### Finding the share of Ga replaced by Al that gives GaSb (zinc blende) the wanted longitudinal speed of sound

Using VASP 6.6.1 with PBE+D3(BJ), I searched for the share of Ga replaced by Al at which the longitudinal speed of sound of GaSb (zinc blende) comes to 4.31 km/s, within 0.03 km/s. Calculations were possible at 25, 50, 75 and 100 %, and at no other settings.

Starting at 100 % gives 4.70 km/s. First run: an extreme setting, and the value is too high. There is nothing further out in that direction, so the search moves the other way. 50 % gives 4.36 km/s. Good direction, too small a step. At 25 % the result is 4.22 km/s. Neither 25 % nor 50 % gets within the tolerance, although the target of 4.31 km/s lies between their results and the two settings are neighbours. Closest result: 4.36 km/s, from 50 %. By linear interpolation the target corresponds to about 41 %.